Finding the strain along [001] under uniaxial stress at which Ta3NbO10 (Pmm2) reaches a target volume per atom

We sought the strain along [001] under uniaxial stress at which the volume per atom of Ta3NbO10 (Pmm2) reaches 12.93 Å³, within 0.02 Å³, using PET-OMat-S calculations in UPET. Within this study, runs can be made at 0, +1.5, +3 and +4.5 % and at no other setting.

The first run, at 0 %, gives 12.85 Å³.

At this stage the result was too low. It is known that stretching a crystal usually gives it more volume, so +3 % was chosen next, giving 12.99 Å³.

Linear estimation from the last two results places the target near +1.7 %, so we ran +1.5 %, which yields 12.92 Å³.

This lies within the tolerance, and the search for 12.93 Å³ ended after three runs.

A full record of the runs, kept in the order of execution, is given in the table below.

```
strain (%)	volume per atom (Å³)
0	12.85
3	12.99
1.5	12.92
```